This search asks at which biaxial strain in the (0001) plane the electronic permittivity of GeSiC2 (P-6m2) reaches 9.373, within 0.030. PBE+D3(BJ) calculations in VASP answer it. For this question, the data set offers runs at -0.75, 0, +0.75 and +1.5 % and nowhere else.

At -0.75 %, the first calculation yields 8.969. The search opens at the extreme setting, and the result falls short of the target. Settings on one side are all that is left, and the next run, at +0.75 %, yields 9.387. That matches the target of 9.373 within the tolerance, and the search ends after two runs.